To find the crystal among 14 crystals that contain lutetium whose band gap is 4.316 eV, within 0.200 eV, the candidates were calculated one by one with VASP 6.6.1 at the AM05 level. All calculations were done on structures that had previously been relaxed with r2SCAN.

Since the mean atomic mass is already available for every candidate, it is given in the following table.

| candidate | mean atomic mass (u) |
|---|---|
| Lu3NbO7 (Cmcm) | 66 |
| Ba2LuCu3O6 (P4/mmm) | 61 |
| LaLuAl2O6 (I-42m) | 46 |
| LuYF6 (Fm-3m) | 47 |
| NaLuRhSb (F-43m) | 106 |
| LiLuRhSb (F-43m) | 102 |
| LuYCl2F4 (I4/mmm) | 51 |
| LuYO3 (C2/m) | 62 |
| LaLuTi2O6 (I-42m) | 51 |
| Lu5Sn3 (P6_3/mcm) | 154 |
| LaLuSc2O6 (I-42m) | 50 |
| CsLuBr2Cl2 (R3m) | 90 |
| LuYCl6 (Fm-3m) | 60 |
| Lu3N2 (R-3m) | 111 |

The choice of candidates was guided by earlier results for crystals that contain lutetium, which show that those with a higher mean atomic mass mostly have a smaller band gap. The search begins with LuYF6, for which the calculation gives 6.701 eV. This is too high, so the next candidate should have a higher mean atomic mass: CsLuBr2Cl2, with a mean atomic mass of 90 u, which gives 4.204 eV. This is close enough to the target of 4.316 eV, so this crystal is the one that was sought, found after two runs.